The aim was to find the biaxial strain in the (001) plane for which the minimum direct gap of Y3ScIn2N6 (Pmmm) equals 0.73 eV within 0.02 eV. All runs used r2SCAN in VASP. Calculations are available only at the following settings: 0, +1, +2 and +3 %.

The first setting, 0 %, gives a value of 0.80 eV. The first run used the extreme setting and returned a value that was too high. This left settings on a single side of it, of which +1 % was tried next. The result was 0.72 eV. The tolerance is thus satisfied, and the search terminates after two runs.